### Tuning the lattice parameter c of Re2W2TeSe3S4 (Pm) by pressure

This run series determines the pressure at which the lattice parameter c of Re2W2TeSe3S4 (Pm) reaches 12.4152 Å, within 0.0100 Å. Each run is a PBE+D3(BJ) calculation in VASP 6.6.1. Only the settings 0, 0.5, 1, 1.5 and 2 GPa are available for runs.

At 0 GPa, the first run gives 12.5966 Å. The current value is too high. It is known that pressure usually shortens the lattice parameters. The search therefore moves to 1 GPa, which gives 12.4639 Å. The last two results define a straight line. This line meets the target at about 1.37 GPa. The next run uses the nearest setting, 1.5 GPa, and gives 12.4116 Å. The target of 12.4152 Å is reached within the tolerance. The search stops after three runs.